Which of 11 crystals that contain bismuth has a mean nearest-neighbour distance of 2.34 Å, within 0.03 Å? The mean nearest-neighbour distance is calculated for one candidate at a time, with LDA in CP2K 2026.2. The table lists the candidates with their known mean atomic mass.

```json
[
  {"candidate": "Ag2BiPO6 (R3)", "mean atomic mass (u)": 55},
  {"candidate": "CsBiO3 (cubic perovskite)", "mean atomic mass (u)": 78},
  {"candidate": "Zr2GaBi (Amm2)", "mean atomic mass (u)": 115},
  {"candidate": "AlGa3Bi3N (Pmm2)", "mean atomic mass (u)": 110},
  {"candidate": "ScFeBi2O6 (R3)", "mean atomic mass (u)": 61},
  {"candidate": "GaBiN2 (P-4m2)", "mean atomic mass (u)": 77},
  {"candidate": "Ga2In2BiSbAs2 (Pm)", "mean atomic mass (u)": 106},
  {"candidate": "ZnBi (Pbca)", "mean atomic mass (u)": 137},
  {"candidate": "YBi (rock salt)", "mean atomic mass (u)": 149},
  {"candidate": "ZrTiCo2Bi2 (P-4m2)", "mean atomic mass (u)": 112},
  {"candidate": "InNi3Cu3Bi (Pm)", "mean atomic mass (u)": 86}
]
```

Earlier results for crystals that contain bismuth suggest a rule. A higher mean atomic mass mostly comes with a larger mean nearest-neighbour distance. Candidates were chosen with this in mind.

GaBiN2 is calculated first. Its mean nearest-neighbour distance comes out as 2.07 Å. This is too low. A crystal with a higher mean atomic mass is next. This is Ga2In2BiSbAs2, with a mean atomic mass of 106 u. It gives 2.54 Å. A linear estimate from the last two results gives a mean atomic mass of about 94 u. The closest remaining crystal is InNi3Cu3Bi, at 86 u. Its result is 2.52 Å. The result is above the target. So the next candidate has a lower mean atomic mass: CsBiO3, at 78 u. It gives 2.35 Å. This crystal is the one sought. The search needed four runs in total.